Which of the 11 crystals that contain selenium reaches an effective hole mass of 1.621 mₑ, within 0.050 mₑ? We answer this by calculating candidates one at a time with GLLB-SC in GPAW 26.7.0. The crystal structures were relaxed beforehand with r2SCAN, a different method from the one used for these values.

Below are the values of band gap for all candidates, as obtained in earlier calculations.

```
candidate  structure  band gap (eV)
ZnCd3Se4          Pm          1.499
ZnCdSeS         P3m1          1.793
GaInCdSe4        I-4          2.226
Mg3Se2S       Cmc2_1          5.370
Cs2Se3        Cmc2_1          1.920
Ga2CdSe4         I-4          2.551
Cd4TeSe2S         Cm          1.029
MgPbTeSe         R3m          1.437
Zn4TeSeS2       P3m1          0.841
Bi2SeSI2      Pmc2_1          2.866
Cd5Se4S          R3m          1.440
```

Within crystals that contain selenium, earlier results link a larger band gap to a larger effective hole mass in most cases. This relation shapes the choice of candidates. The search begins with Cd4TeSe2S, with an effective hole mass of 0.274 mₑ. The result is below the target, which points to a crystal with a larger band gap. Next is Bi2SeSI2 (2.866 eV), giving 1.619 mₑ. This is within the tolerance, so this crystal is the one sought.